We seek the biaxial strain in the (001) plane at which the in-plane stress of AlNi3 (Cu3Au type) reaches 2.2 GPa within 0.5 GPa, using calculations with r2SCAN in VASP 6.6.1. Computations were restricted to -2, -1, +1 and +2 %.

At −1 %, the first run yields −2.5 GPa.

The current value is too low, and more stretching needs more tensile stress. Accordingly, +2 % is tried next and yields 4.0 GPa.

A linear estimate from the last two runs puts the target at about +1.2 %. The nearest setting available is +1 %, which gives 2.2 GPa.

This meets the target within tolerance, which ends the search.

The table below gives every run in chronological order.

```
strain (%)  in-plane stress (GPa)
−1                           −2.5
2                             4.0
1                             2.2
```